The 9 crystals of three elements are searched for a minimum direct gap of 2.63 eV, within 0.05 eV, by calculating one candidate at a time with WC in FLEUR. Geometries come from a prior relaxation with rVV10.

Known mean atomic mass of the candidates:

| candidate | mean atomic mass (u) |
|---|---|
| CdGe2Br6 (P-3m1) | 81.90 |
| W3MoSe8 (P-6m2) | 106.60 |
| Ge2Sb2Te5 (P-3m1) | 114.09 |
| CdGe2I6 (P-3m1) | 113.23 |
| Ge2SeS (Pmn2_1) | 64.07 |
| WMoTe4 (P-6m2) | 131.70 |
| CdSnO2 (P4mm) | 65.78 |
| Sc2Ge2Te5 (P-3m1) | 97.02 |
| CdGe2Cl6 (P-3m1) | 52.26 |

In earlier results for crystals of three elements, the minimum direct gap is mostly smaller where the mean atomic mass is higher. Candidates are chosen accordingly.

WMoTe4 comes first and gives 0.83 eV. To bring the value up, CdSnO2 with a lower mean atomic mass (65.78 u) is calculated next: 1.21 eV. Too low. Next is CdGe2Cl6, whose mean atomic mass is lower at 52.26 u, giving 2.63 eV. With the result inside the tolerance of the target, this crystal is the one sought. The search took three runs.